**Looking through crystals with the wurtzite structure for a suitable minimum direct gap**

This part looks for a crystal among 11 crystals with the wurtzite structure whose minimum direct gap is 1.69 eV, with a tolerance of 0.10 eV. Candidates are calculated one after the other with revTPSS, using VASP.

The table below lists the formation energy of each candidate, taken from earlier calculations.

| candidate | formation energy (eV/atom) |
|---|---|
| InP | -0.156 |
| SiSn | 0.165 |
| AlN | -1.446 |
| SnC | 0.681 |
| BAs | -0.002 |
| CdS | -0.569 |
| SiC | -0.365 |
| CdSe | -0.549 |
| MgSe | -1.323 |
| CdTe | -0.358 |
| GaN | -0.495 |

Earlier results for crystals with the wurtzite structure show that those with a higher formation energy mostly have a lower value of the minimum direct gap. This was used to guide the choice of candidates. The first calculation is for SiSn and gives 0.19 eV. The result lies below the target, so GaN is tried next, as its formation energy is lower (-0.495 eV/atom). It gives 1.72 eV. The result is within the tolerance, which means this crystal is the answer, found after two runs.